We want the pressure at which the lattice parameter a of NaCoO2 (R-3m) comes to 2.904 Å, give or take 0.005 Å. Calculations with revPBE in GPAW should tell us. For this study, runs are limited to 0, 5, 10, 15 and 20 GPa, with nothing in between.

First up is 20 GPa, giving 2.861 Å. So far the result is too low. We know that pressure usually shortens the lattice parameters, so that points to 10 GPa as the next setting. It gives 2.902 Å. The search ends here, since this is within the tolerance. Total: two runs.